**Finding among films with (11-20) faces a crystal with a given ionisation energy**

The aim is to find, among 12 films with (11-20) faces, a crystal with an ionisation energy of 4.7 eV, accepted within 0.1 eV. Each candidate is calculated separately with optB88-vdW, using CP2K.

The following table gives the band gap of the candidates, as obtained in earlier calculations.

| candidate | crystal structure | film | band gap (eV) |
|---|---|---|---|
| Y6Sc3Al3Se4O14(11-20) | – | 8 Å, Se at the surface | 2.352 |
| InAlSb2(11-20) | P3m1 | 4.5 Å | 1.466 |
| ZnSiN2(11-20) | P3m1 | 4.6 Å | 1.063 |
| Li2ClF(11-20) | P3m1 | 14.2 Å | 5.346 |
| ZnCdTeSe(11-20) | R3m | 6.4 Å | 1.456 |
| RbLaS2(11-20) | R-3m | 8.5 Å | 2.370 |
| Y6Sc3Al3S4O14(11-20) | – | 8 Å, S at the surface | 2.962 |
| Y2ScAlO6(11-20) | – | 8 Å, O at the surface | 3.647 |
| SnPbSe2(11-20) | R-3m | 8.7 Å | 0.940 |
| CdTe(11-20) | wurtzite | 9.2 Å | 1.580 |
| Hf2CN4(11-20) | P-3m1 | 8.8 Å | 1.938 |
| Si2GeC(11-20) | P6_3mc | 6.9 Å | 0.498 |

Previous results for films with (11-20) faces point to a common trend, in which candidates with a larger band gap mostly have a higher ionisation energy. This trend is used to pick the next candidate. Starting with ZnSiN2(11-20), the calculated ionisation energy is 5.8 eV. Because the value is too high, the search turns to Si2GeC(11-20), which has a smaller band gap (0.498 eV). The calculation gives 4.5 eV. From the last two points, a straight line predicts a band gap of roughly 0.585 eV. The nearest remaining crystal is SnPbSe2(11-20), with 0.940 eV. It yields 4.7 eV. The search is complete after three runs, because this crystal matches the target within the tolerance.